Data for Ga2InP3 (P3m1): mean nearest-neighbour distance against biaxial strain in the (0001) plane

Sought: the biaxial strain in the (0001) plane that gives Ga2InP3 (P3m1) a mean nearest-neighbour distance of 2.3763 Å, within 0.0007 Å. All runs were made with PBEsol in Quantum ESPRESSO. No settings other than -2.25, -1.5, -0.75 and 0 % were considered in the calculations.

The first run, at 0 %, gives 2.3811 Å. The next run used -1.5 %, which gave 2.3717 Å. This setting was chosen on the side indicated by physics, since stretching a crystal usually moves its atoms apart and the preceding value was too high. A straight line through the last two runs reaches the target at about -0.77 %. The nearest available setting is -0.75 %, which gives 2.3762 Å. This value lies within the tolerance, so the search was concluded after three runs.